The aim here is to find the strain along [100] under uniaxial stress for which AlInAsP (Pmm2) has a transverse strain of 0.26 %, to within 0.05 %. Calculations were carried out with VASP at the PBE level. Runs are available at -2, -1, +1 and +2 % and at no other settings.

At -2 %, the calculated value is 0.51 %.
Given that a crystal that is stretched in one direction usually shrinks across it, and that the value found so far is too high, the search continues at +1 %. The result there is -0.26 %.
A straight line through the last two runs reaches the target at about -1.0 %. The nearest available setting is -1 %, which gives 0.26 %.
With the target of 0.26 % now matched within the tolerance, the search ends after three runs.